The question for B2PN (Cmm2) is at which pressure its change in volume per atom reaches -9.146 %, within 0.400 %. We answer it with GFN1-xTB calculations in tblite. The calculations can only be run at the following settings: 1.5, 3, 4.5 and 6 GPa.

The first run, at 6 GPa, gives -14.169 %.

Since the first run, made at the end of the range, gave a value that was too low, every setting that could raise it lies on the same side. We take 4.5 GPa next and find -11.992 %.

From a straight line through the two latest points, the target should lie near 2.5 GPa. The closest setting available, 3 GPa, yields -9.303 %.

With this value inside the tolerance, the search is complete after three runs.